# Finding the biaxial strain in the (001) plane that gives Co6NiPd (Pm) a chosen volume per atom

Using PET-OMat-S in UPET 0.3.1, we look for the biaxial strain in the (001) plane that gives Co6NiPd (Pm) a volume per atom of 11.216 Å³, within 0.050 Å³. Calculations are available only at the following settings: -4.5, -3, -1.5 and 0 %.

We begin at 0 % and obtain 11.495 Å³. It helps here to recall that stretching a crystal usually gives it more volume. The value obtained so far is too high, so the next run uses −1.5 %, on the side this indicates, and yields 11.214 Å³. That is within the tolerance, and the search stops here.